The density of Zr5CN4 (C2/m) as a function of biaxial strain in the (100) plane, with a search for a target value

The question is which biaxial strain in the (100) plane brings the density of Zr5CN4 (C2/m) to 6.99 g/cm³ within 0.01 g/cm³. I calculate this with r2SCAN in VASP 6.6.1. My calculations cover 0, +1, +2 and +3 % and nothing else.

The run at 0 % comes first and gives 7.09 g/cm³. The value so far is too high. Since stretching a crystal usually lowers its density, I moved to +2 %, which gave 6.90 g/cm³. A linear estimate from the last two runs puts the target near +1.1 %, so I run at +1 %, the closest available setting. It gives 6.99 g/cm³. It meets the target of 6.99 g/cm³ within the tolerance, so I made no further runs.